### Adjusting pressure to reach a chosen volume per atom in WMoO6 (P4/mmm)

The aim of this search is to find the pressure at which the volume per atom of WMoO6 (P4/mmm) reaches 13.09 Å³, within 0.03 Å³. Each setting is checked by a calculation with LDA in the unnamed plane-wave code. No runs can be made between the listed settings, which are 0, 3, 6 and 12 GPa.

A first calculation at 0 GPa yields 13.40 Å³. The latest result is too high. The next setting is taken from the side indicated by the fact that pressure lowers the volume per atom, so the search proceeds to 3 GPa, where the value is 13.24 Å³. Drawing a straight line through the two most recent results puts the target near 5.8 GPa, so the next run uses the closest available setting, 6 GPa, and obtains 13.10 Å³. At 6 GPa, the value of 13.10 Å³ satisfies the target, so the search stops here after three runs.